Calculations with HSE06 in VASP were used to find the pressure that brought the minimum direct gap of NaI (rock salt) to 5.139 eV, within 0.030 eV. The crystal structures had been relaxed with r2SCAN before these calculations. Only the settings 0, 1, 2, 3 and 4 GPa were available for runs.

Started at 2 GPa. Result: 4.997 eV. Too low. With only one point the direction was not known, so a second run followed at 3 GPa, giving 5.120 eV. Target reached at 3 GPa with 5.120 eV, after two runs.